Goal: find the biaxial strain in the (0001) plane at which the volume per atom of WMoTe4 (P-6m2) reaches 24.847 Å³, within 0.040 Å³. We run rev-vdW-DF2 calculations in VASP 6.6.1. We can run the calculations only at -2.25, -1.5, -0.75 and 0 %.

The run at 0 % gives 25.412 Å³. The value so far is too high. Since stretching a crystal usually gives it more volume, the next run moves to -0.75 %, which gives 25.125 Å³. From the last two runs a straight line gives roughly -1.48 %. We take -1.5 % as the nearest setting. Result: 24.844 Å³. That is within the tolerance. The search takes three runs in total.